The aim here is to find the pressure at which SrCl2 (fluorite) has a volume per atom of 26.6 Å³, give or take 0.1 Å³. Each run uses PBEsol in VASP 6.6.1. For this, the options are 0, 0.5, 1 and 1.5 GPa, with nothing outside that list.

We start at 1 GPa, which gives 26.9 Å³.

1.5 GPa comes next, because the value is too high and pressure lowers the volume per atom. This run gives 26.6 Å³.

That is within tolerance of the target, so the search stops here after two runs.